The question addressed here is the pressure needed for the shortest interatomic distance of ZnSnP2 (chalcopyrite) to reach 2.404 Å within 0.006 Å. It is answered by r2SCAN calculations run in the unnamed code. Calculations are available only at -2, -1, 0, 1.8, 4.2, 9, 18, 45 and 60 GPa.

The search starts at 0 GPa, where the result is 2.380 Å. It is known that pressure usually brings the atoms closer together. Given a result that is too low, the search continued with −2 GPa, which gave 2.407 Å. This meets the target 2.404 Å within the tolerance, and no further run is needed.